## Searching films with (110) faces that contain tellurium for a target electron affinity

Which of 11 films with (110) faces that contain tellurium has an electron affinity of 3.88 eV, within 0.04 eV? The electron affinity is calculated for one candidate at a time. The calculations use PBE in VASP. The table below shows the mean nearest-neighbour distance for each candidate. These values come from earlier calculations.

\begin{tabular}{lrrr}
\hline
candidate & crystal structure & film & mean nearest-neighbour distance (Å) \\
\hline
SnTe(110) & rock salt & 4.5 Å & 2.98 \\
AlCuTe2(110) & I-42d & 8.6 Å & 2.57 \\
K4Na2Te3(110) & – & 8 Å, K at the surface & 3.22 \\
Na2Li4Te3(110) & – & 8 Å, Li at the surface & 3.00 \\
AgInTe2(110) & I-42d & 4.6 Å & 2.74 \\
ZnTe(110) & zinc blende & 13.1 Å & 2.64 \\
PbTe(110) & rock salt & 13.9 Å & 3.10 \\
ScCoTe(110) & half-Heusler & 4.3 Å & 2.37 \\
MgPb2Te2Se(110) & I4mm & 9.4 Å & 2.92 \\
Si7Te2S12(110) & – & 14 Å, Te at the surface & 2.16 \\
CsKTe3(110) & Cmc2\_1 & 13.9 Å & 3.17 \\
\hline
\end{tabular}

Among films with (110) faces that contain tellurium, a larger mean nearest-neighbour distance mostly goes with a smaller electron affinity. Earlier results show this. We use it to pick the next candidate.

The search begins with AlCuTe2(110). The electron affinity is 4.03 eV. The value is too high. The next crystal, AgInTe2(110), has a larger mean nearest-neighbour distance: 2.74 Å. It gives 3.89 eV. The value lies within the tolerance. The crystal we wanted has been found.